Our question is which of 11 crystals of four elements has an effective electron mass equal to 0.356 mₑ, within a tolerance of 0.050 mₑ. We answer it by calculating one candidate at a time, with LDA in CP2K. We start from earlier calculations, which provide the band gap of each candidate. The following table summarizes them.

```
candidate	structure	band gap (eV)
VGaSi2O8	I-4m2	1.297
Ca3MgOF6	Pmn2_1	4.672
Al5Sb2As2P	Cm	0.864
MgZn2CdO4	Amm2	0.618
MgPbTeSe	P3m1	0.705
AlInCu2O4	P-3m1	0.636
ZrTiPb2O6	R3m	2.522
NaY2FeO6	R-3	0.760
TiCdH2O4	Pm	2.269
GaAg2BS4	I-4	1.515
Ga6In2TeSe7	P3m1	0.355
```

It helps to know a trend seen in earlier results for crystals of four elements: a larger band gap usually comes with a larger effective electron mass. We rely on this trend when picking candidates. For the first run we choose Ca3MgOF6, and obtain 0.539 mₑ. This is too high, so we next choose a crystal with a smaller band gap: ZrTiPb2O6, whose band gap is 2.522 eV. It gives 1.198 mₑ. This is a step in the wrong direction, although the rule of thumb suggested otherwise. The band gap is clearly not all that counts, as the case of ZrTiPb2O6 shows. We are above the target, so we look for a smaller band gap. The choice falls on NaY2FeO6, with 0.760 eV, which gives 1.362 mₑ. Contrary to the rule of thumb, NaY2FeO6 moves the result away from the target. We should keep in mind that other factors besides the band gap play a part. Since the value is too high, the next candidate should have a smaller band gap. We take MgZn2CdO4 (0.618 eV) and find 0.163 mₑ. Because this is too low, the next run is for MgPbTeSe, a crystal with a larger band gap (0.705 eV). It yields 0.356 mₑ. This crystal therefore meets the target of 0.356 mₑ, and the search is complete. It took five runs.